Target: a longitudinal speed of sound of 7.70 km/s, within 0.10 km/s, among 14 crystals that contain yttrium. Calculations are PBEsol in VASP, one candidate per run.

Here is the volume per atom of each candidate, as known from earlier work:

| candidate | structure | volume per atom (Å³) |
|---|---|---|
| Y2ScGaN4 | P-42m | 15.171 |
| Y2ZnS4 | spinel | 22.908 |
| Na3CaYSe4 | P-43m | 30.253 |
| Y2HfB6 | R-3m | 11.062 |
| YbYAl2O6 | P-3m1 | 11.431 |
| YScInN3 | C2/m | 12.731 |
| YB2 | P6/mmm | 11.823 |
| YSe | rock salt | 23.044 |
| YSc2InN4 | Pmmm | 12.374 |
| YAl2InO6 | P-3m1 | 11.299 |
| Y2S3 | P-3m1 | 22.552 |
| YScAlGaN4 | Pm | 13.142 |
| Y2PS | P4/mmm | 21.152 |
| YSc2GaN4 | Pmmm | 11.600 |

Among crystals that contain yttrium, a larger volume per atom has mostly gone with a lower longitudinal speed of sound in earlier results, so I let that guide the choice. For YScAlGaN4, the first candidate, the result is 6.69 km/s. That falls short, so I went to a smaller volume per atom with Y2HfB6 (11.062 Å³): 8.06 km/s. The last two results point, along a straight line, to a volume per atom near 11.609 Å³. I ran YSc2GaN4, whose volume per atom is 11.600 Å³, and got 8.04 km/s. Too high. I moved to YSc2InN4, whose volume per atom is larger (12.374 Å³), and got 7.71 km/s. That matches 7.70 km/s within tolerance, so I have my crystal.